Using VASP 6.6.1 and PW91, the minimum direct gap of 11 crystals of three elements is calculated candidate by candidate until one reaches 0.677 eV within 0.100 eV. The formation energy of each candidate is known from earlier calculations and is listed in the table below.

| candidate | structure | formation energy (eV/atom) |
|---|---|---|
| KLiO | half-Heusler | -1.114 |
| LaTaO4 | P-4m2 | -3.011 |
| BaTiO3 | cubic perovskite | -3.200 |
| MgZnSe2 | R-3m | -0.826 |
| BaTiO3 | P4mm | -3.208 |
| MgSc2O4 | spinel | -3.388 |
| ZrSiO4 | Cmmm | -2.918 |
| KNaO | half-Heusler | -1.107 |
| Mg3SeS2 | P3m1 | -1.402 |
| MgIn2O4 | spinel | -1.964 |
| ScAlO3 | R-3c | -3.281 |

Here we rely on earlier results for crystals of three elements, in which a higher formation energy mostly goes together with a smaller minimum direct gap.

1. To start, we take LaTaO4, which gives 2.629 eV.
2. To bring the result down, the search picks a crystal with a higher formation energy: MgZnSe2 (-0.826 eV/atom). It gives 0.622 eV.

This is the crystal we were looking for, so the search ends.